Which of the crystals that contain hafnium has the wanted band gap

Using PW91 in FLEUR, we calculate the band gap of 11 crystals that contain hafnium one by one until one reaches 0.65 eV, within 0.10 eV. Before these calculations, the structures had been relaxed with another method, PBE. Before the search begins, the mean atomic mass is already available for every candidate, as shown below.

| candidate | mean atomic mass (u) |
|---|---|
| HfNb (CsCl type) | 135.7 |
| HfTiCN (P3m1) | 63.1 |
| HfNiSi (half-Heusler) | 88.4 |
| HfSO (P2_13) | 75.5 |
| ZrHfO4 (P-4m2) | 55.6 |
| Hf5CN4 (I4/m) | 96.0 |
| Ba2SrHf3O9 (P-3m1) | 69.4 |
| BaHf2SnO6 (P4/mmm) | 70.9 |
| Ba2HfPbO6 (P4/mmm) | 75.6 |
| Hf2CN (C2/m) | 95.7 |
| Hf2WMoSi8 (C222) | 71.8 |

Within crystals that contain hafnium, the band gap has mostly been smaller where the mean atomic mass is higher, according to earlier results. This rule, limited to crystals that contain hafnium, steers the choice of candidates.

The first calculation, for Hf5CN4, gives a band gap of 0.00 eV. The result falls short, and the next choice is HfNiSi, whose mean atomic mass of 88.4 u is lower. It yields 0.71 eV. This crystal is the one that was looked for, so the search ends here.